The search concerns Mo2TeS3 (Imm2) and asks which pressure brings its volume per atom to 17.9 Å³, within 0.1 Å³. The answer is obtained from PBE+D3(BJ) calculations in VASP 6.6.1. Calculations are available only at 0, 2, 4 and 6 GPa.

The search begins at 0 GPa, where the result is 19.2 Å³.

So far the result is too high. It is known that pressure lowers the volume per atom. The search therefore moves to 4 GPa, and the result there is 17.9 Å³.

The result meets the target of 17.9 Å³ within the tolerance, so the search stops after two runs.